### Search among crystals of space group Cm for a given Young's modulus

Among 9 crystals of space group Cm, the search looks for a Young's modulus of 105.54 GPa, within 2.00 GPa. Each candidate is calculated in turn with PET-OMAD-S in UPET.

Candidates and their volume per atom, known from earlier calculations:

```
candidate,volume per atom (Å³)
GaIn2AsP2,24.4
Mg4TeSe2S,26.8
Ga6As4PN,20.1
GeSn2TeSe3,26.1
Nb2SbPS2,18.6
AlGaIn2P4,22.7
AlGaIn2Sb4,31.7
Al2Ga3Sb4As,27.5
AlGaIn2As4,25.5
```

Earlier results show a pattern for crystals of space group Cm. Those with a larger volume per atom mostly have a lower Young's modulus, which guides the next pick. AlGaIn2As4 is run first and yields 74.74 GPa. To bring the value up, Ga6As4PN follows, whose volume per atom of 20.1 Å³ is smaller. Result: 105.53 GPa. This is the crystal the search was for, and no further candidate is checked.